Here is the search for a volume per atom of 13.3 Å³, within 0.8 Å³, among 12 crystals of two elements. The volume per atom was calculated for one candidate at a time, with BLYP in GPAW. We already have the mean atomic mass for all of them, as listed here.

| candidate | structure | mean atomic mass (u) |
|---|---|---|
| ScGe | Cmcm | 59 |
| HgSe | zinc blende | 140 |
| CoO | WC type | 37 |
| InP | wurtzite | 73 |
| GaSb | zinc blende | 96 |
| GaAs | Pmm2 | 72 |
| ZrS | rock salt | 62 |
| Cu2O | Pn-3m | 48 |
| AlN | wurtzite | 20 |
| SnO2 | rutile | 50 |
| InAs | wurtzite | 95 |
| ZnS | wurtzite | 49 |

Within crystals of two elements, earlier results point to a larger volume per atom for those with a higher mean atomic mass in most cases, so I used that as a guide.

I started with InAs, which came out at 31.4 Å³. Too high, so I moved to a crystal with a lower mean atomic mass, namely AlN (20 u), which gave 10.8 Å³. A linear estimate based on the last two runs points to a mean atomic mass of about 29 u, so I took CoO, whose mean atomic mass of 37 u is the nearest remaining. It gave 9.9 Å³. The result for CoO moved away from the target, against the rule of thumb, so the mean atomic mass is clearly not all that counts. With the result too low, I turned to SnO2, which has a higher mean atomic mass (50 u), and obtained 12.8 Å³. So this is the crystal in question, and the search ended after four runs.